This protocol describes a search for the biaxial strain in the (0001) plane at which the density of NbN (WC type) equals 8.089 g/cm³ within 0.030 g/cm³. All runs use PET-MAD-S 1.6 in UPET. The runs can only be carried out at the following settings: -4.5, -3, -1.5 and 0 %.

At -4.5 %, the first calculation gives 8.732 g/cm³. Known from physics: stretching a crystal usually lowers its density. With the current value too high, the search moves to -3 % and obtains 8.514 g/cm³. A straight line through the two latest points gives about -0.1 %. We run the nearest available setting, 0 %, and get 8.098 g/cm³. The result is within the tolerance, which completes the search. In total we made three runs.

The following table summarises the runs in the sequence in which they were performed.

```
strain (%),density (g/cm³)
-4.5,8.732
-3,8.514
0,8.098
```